For CeTl3F6 (Fm-3m), the goal is a volume per atom of 23.207 Å³, with a tolerance of 0.060 Å³. The setting to vary is the pressure, and each run is a SevenNet-l3i5 calculation in SevenNet. The available runs cover 0, 0.5, 1, 1.5 and 2 GPa and nothing in between.

The first run, at 1.5 GPa, gives 22.743 Å³. So far the result is too low, and pressure lowers the volume per atom. That points the search toward 0.5 GPa, where the value becomes 23.362 Å³.

Between 0.5 GPa and 1.5 GPa the value should pass the target, so 1 GPa is the next choice. The result is 23.040 Å³. None of the settings works. The target of 23.207 Å³ lies between the values from 0.5 GPa and 1 GPa, adjacent settings that both fall outside the tolerance. Of these, 0.5 GPa is closer, with 23.362 Å³. Interpolating linearly, the target corresponds to about 0.74 GPa.